**Tuning the volume per atom of SiO2 (P6_222) by pressure**

For SiO2 (P6_222), the pressure is sought at which the volume per atom equals 14.02 Å³ to within 0.03 Å³. The runs use PBE in GPAW 26.7.0. Calculations can be done at 0, 2, 4 and 6 GPa and at no other setting.

A first calculation at 0 GPa yields 14.22 Å³.

It is known that pressure lowers the volume per atom. With the current value too high, the search continues at 2 GPa, which yields 14.01 Å³.

The result lies close enough to 14.02 Å³, so the search stops after two runs.